Among 12 crystals of space group R-3m, one with a formation energy of -1.7686 eV/atom ± 0.0700 eV/atom is to be found. PBEsol calculations in the unnamed code are made for one candidate at a time.

Values of mean nearest-neighbour distance, known for each candidate from previous calculations, are summarised in the following table.

| candidate | mean nearest-neighbour distance (Å) |
|---|---|
| Hf3Sb2 | 2.945 |
| W3Mo4 | 2.687 |
| Sc2GaIn2N5 | 2.236 |
| VSiO2 | 1.850 |
| Sc2AlIn2N5 | 2.216 |
| K4PbP2 | 3.032 |
| Sc2TeSe | 2.733 |
| In4Te3 | 3.049 |
| Sr3Ta2O8 | 1.983 |
| Li3Ga2 | 2.637 |
| HfTiN2 | 2.169 |
| ScInTe2 | 3.007 |

Earlier results for crystals of space group R-3m show that those with a larger mean nearest-neighbour distance mostly have a higher formation energy. This was used to guide the choice of candidates.

For Hf3Sb2, the first candidate, a formation energy of -0.3680 eV/atom is calculated. Too high a value is found, so the search moves to a smaller mean nearest-neighbour distance. For Sc2GaIn2N5, with 2.236 Å, -0.7498 eV/atom is obtained. With the result above the target, VSiO2 is calculated next, as its mean nearest-neighbour distance of 1.850 Å is smaller. This yields -1.8090 eV/atom. This crystal matches the target of -1.7686 eV/atom within the tolerance and is taken as the result of the search.